The biaxial strain in the (001) plane at which the mean nearest-neighbour distance of GaP (zinc blende) reaches 2.368 Å, within 0.001 Å, was determined from PBEsol calculations performed with VASP 6.6.1. The search is limited to the values -0.8, 0, +0.8 and +1.6 %, at which calculations can be performed.

The search was started at 0 %, where 2.354 Å was found. The value obtained so far was too low. Since stretching a crystal usually moves its atoms apart, the search moved to +0.8 %, which gave 2.361 Å. The target is reached at about +1.60 % according to a straight line through the last two results. At +1.6 %, the closest available setting, 2.368 Å was found. The deviation from the target of 2.368 Å is smaller than the tolerance, and the search was stopped at this point.